Among 11 crystals that contain tin, I want one whose density is 5.07 g/cm³, within 0.30 g/cm³. I run PET-OMat-S in UPET, one candidate after another. The mean atomic mass of each candidate is already known:

| candidate | mean atomic mass (u) |
|---|---|
| SnSiO4 (P2_1) | 35.13 |
| Sn2TeSe (P4/mmm) | 111.00 |
| Sn4TeSe2S (C2/m) | 99.06 |
| Cs2SnI5Cl (I4mm) | 117.16 |
| YbWSnO6 (P4mm) | 63.51 |
| Ag2Au3Sn (C2/m) | 154.23 |
| Ni2PdSn (Heusler) | 85.63 |
| Cu2ZnSnSe4 (Pmm2) | 78.38 |
| MgZnSn2O6 (R3) | 42.31 |
| Si5SnC2 (P-42m) | 35.39 |
| Ni3Sn (Fm-3m) | 73.70 |

Earlier results for crystals that contain tin show that those with a higher mean atomic mass mostly have a higher density. I use this to choose candidates.

Ni3Sn comes first. It gives 9.43 g/cm³. Too high. Moving to a lower mean atomic mass, the next choice is Si5SnC2 (35.39 u), which yields 3.67 g/cm³. A straight line through the last two results puts the target at a mean atomic mass of about 44.70 u. Of those left, MgZnSn2O6 comes nearest, at 42.31 u. It gives 5.94 g/cm³. I made three runs in total and found nothing. Judging by those results and the search rule, the wanted mean atomic mass lies between 35.39 u and 42.31 u. I have no untried candidate there. The closest I got was 5.94 g/cm³, for MgZnSn2O6.